Matching a target effective hole mass within a set of crystals that contain cadmium

The question is which of 11 crystals that contain cadmium reaches an effective hole mass of 0.22 mₑ within 0.04 mₑ. Calculations with PBE in the unnamed plane-wave code address one candidate at a time.

For each candidate, the band gap is already available from earlier calculations. Values are listed below.

| candidate | structure | band gap (eV) |
|---|---|---|
| MgZn3Cd2Hg2Se8 | Cm | 0.42 |
| TiCd2O4 | Pbam | 1.47 |
| Zn4CdSe2S3 | Cm | 1.32 |
| Ga2CdS4 | I-4 | 2.09 |
| Cd10Te8SeS | Cm | 0.30 |
| Ga2CdSe4 | I-4 | 1.34 |
| CdPb2F6 | I4/mmm | 3.38 |
| Ga2CdTe4 | I-4 | 1.05 |
| Li2CdSiS4 | I-4 | 3.12 |
| Be3CdHgSe5 | Imm2 | 1.16 |
| ZnCd7TeSe3S4 | Pm | 0.48 |

The choice relies on earlier results for crystals that contain cadmium: where the band gap is larger, the effective hole mass is mostly larger.

Li2CdSiS4 is calculated first: 1.45 mₑ.

A candidate with a smaller band gap should bring the value down. The next one is ZnCd7TeSe3S4, whose band gap is 0.48 eV, and it gives 0.22 mₑ.

This crystal is the one sought. Search complete.